Question: at which strain along [010] under uniaxial stress does the uniaxial stress of BaZrGe2 (Pmn2_1) reach 0.8 GPa, within 0.2 GPa? Calculations with PBEsol in CP2K 2026.2 answer it. Runs are available only at -2, -1, +1 and +2 %.

Starting at -1 % gives -0.9 GPa. The value so far is too low. Since more stretching needs more tensile stress, the next setting is +2 %. It gives 1.7 GPa.

A straight line through the last two runs reaches the target at about +1.0 %. The nearest setting available is +1 %. It gives 0.9 GPa. This meets the target of 0.8 GPa. No further runs.

The runs above are collected in the following table, oldest first.

| strain (%) | uniaxial stress (GPa) |
|---|---|
| -1 | -0.9 |
| 2 | 1.7 |
| 1 | 0.9 |